Task: among 16 crystals of four elements, find one with a band gap of 1.01 eV to within 0.20 eV. Candidates are calculated one after another with r2SCAN in VASP. Structures come from an earlier relaxation with PBE. The mean atomic mass of each candidate is already known:

| candidate | mean atomic mass (u) |
|---|---|
| Mg4NbAlO8 (I-4) | 24.65 |
| NaInSi2O6 (C2/c) | 29.00 |
| AlInCdO4 (R3m) | 45.46 |
| Li2TaNbO6 (Pmm2) | 38.37 |
| Cr2BiPO6 (R3) | 43.99 |
| Zr2Hf2SiN3 (C2/m) | 76.19 |
| MnCoPd3Pt3 (P-4m2) | 127.30 |
| YPbPO (P4/mmm) | 85.77 |
| MgSnSeS (P4/mmm) | 63.51 |
| Sr2SnPbO6 (C2/m) | 59.71 |
| Al7Co2Cu3Ru2 (P4mm) | 49.97 |
| TiTaCN (R3m) | 63.71 |
| Li3LaCS (P3m1) | 33.97 |
| Sc2GaInN4 (P2/m) | 41.31 |
| Al3In3AsP5 (P1) | 54.60 |
| Ni2Ir2SiGe (P3m1) | 100.42 |

For crystals of four elements, past results show mean atomic mass and band gap mostly moving in opposite directions: a higher mean atomic mass, a smaller band gap. That steers the search.

Starting with Mg4NbAlO8: 4.11 eV. Since the value exceeds the target, the next candidate is YPbPO, whose mean atomic mass is higher at 85.77 u. Its result is 0.00 eV. The linear estimate points to a mean atomic mass of about 70.75 u. Closest among the rest is Zr2Hf2SiN3, with 76.19 u. Result: 0.00 eV. That falls short. Trying a lower mean atomic mass with Al3In3AsP5 (54.60 u) gives 1.86 eV. Going by a linear estimate, the target sits at a mean atomic mass of about 64.47 u. We ran TiTaCN (63.71 u), the closest left, and got 0.00 eV. Drawing a straight line through the two latest points suggests a mean atomic mass near 58.76 u. So next is Sr2SnPbO6 (59.71 u): 1.16 eV. So this crystal is the one the search was after. Done after six runs.